For MoSeS (single layer) I looked for the biaxial strain in its plane that gives a mean nearest-neighbour distance of 2.462 Å, accepting a deviation of up to 0.002 Å. The calculations were done with Stillinger-Weber in LAMMPS 22 Jul 2025. Only the following settings can be run: 0, +1, +2 and +3 %.

A first calculation at +3 % yields 2.479 Å. Status: the value is too high. From physics, stretching a crystal usually moves its atoms apart. I therefore ran +2 % next, which returned 2.467 Å. The direction was right, but the step was too short. The next run is at +1 %, with 2.455 Å. Conclusion: no available setting gives 2.462 Å within tolerance. The results for +1 % and +2 %, which sit next to each other, fall on either side of it. +2 % comes closest with 2.467 Å. Interpolating linearly between the two, I expect the target at about +1.6 %.